Which of these 11 crystals of space group I-42d has a minimum direct gap of 2.707 eV, within 0.100 eV? We'll check them one by one, using PBE in Quantum ESPRESSO 7.5. One thing to know: the crystal structures came from an earlier relaxation with PBEsol. First, the mean atomic mass. We already have it for all of them:

```
candidate,mean atomic mass (u)
SiO2,20
GaInP2,62
Ge2SiN4,33
AlInAs2,73
GaCuS2,49
ZnSiAs2,61
Hf2SiN4,63
InAlSb2,96
AlCuS2,39
La2PbS4,88
MgSiN2,20
```

We look at earlier results for crystals of space group I-42d. Those with a higher mean atomic mass mostly show a smaller minimum direct gap. So we choose with that in mind.

We start with MgSiN2. Its minimum direct gap comes out at 3.724 eV.

The value is too high, so we move to a higher mean atomic mass. We take AlCuS2 (39 u) and get 1.792 eV.

Put a straight line through the last two results. It puts the target at a mean atomic mass of about 30 u. Of those left, Ge2SiN4 comes closest, at 33 u. It gives 2.718 eV.

This crystal fits. The search ends here.